The question was at which thickness of a film with (010) faces the ionisation energy of Ga4Sb3As (Cm) would reach 4.79 eV, within 0.02 eV, and we answered it with r2SCAN calculations in VASP 6.6.1. Only the settings 4.3, 6.4, 8.5 and 10.6 Å are admissible for the calculations.

To begin with we ran at 8.5 Å, and the result was 4.85 eV. Since the result was too high and one run said nothing about the direction, the next run went at 6.4 Å. It came out at 4.91 eV.

The result moved away from the target, so 10.6 Å, on the other side, came next. It gave 4.80 eV. That was within the tolerance, so we stopped there.

The runs we described are gathered here in the order in which we carried them out.

| thickness (Å) | ionisation energy (eV) |
|---|---|
| 8.5 | 4.85 |
| 6.4 | 4.91 |
| 10.6 | 4.80 |